**Finding the share of Zr replaced by Ti at which ZrC (rock salt) reaches a target volume per atom**

Goal: find the share of Zr replaced by Ti that gives ZrC (rock salt) a volume per atom of 11.684 Å³, to within 0.100 Å³. Method: PBE in GPAW. The available settings are 0, 25, 50, 75 and 100 %. No other values can be run.

First run: 75 %. Result: 10.963 Å³. The result lies below the target. To see which way to move, we run at 25 %. The value there is 12.374 Å³. Draw a straight line through the last two points. It hits the target near 49 %. The next run is at 50 % and gives 11.695 Å³. Close enough. The search stops after three runs.